## Finding the biaxial strain in the (0001) plane at which Hf7CN6 (R-3m) reaches a target mean nearest-neighbour distance

We look for the biaxial strain in the (0001) plane that brings the mean nearest-neighbour distance of Hf7CN6 (R-3m) to 2.2578 Å (tolerance 0.0020 Å), using PET-OMat-S in UPET. Runs are possible only at -2, -1, 0, +1 and +2 %.

Starting at 0 %, the calculation returns 2.2670 Å.

The value so far is too high. Since stretching a crystal usually moves its atoms apart, the next run uses -1 %. It gives 2.2585 Å.

This lies within the tolerance, so the search ends after two runs.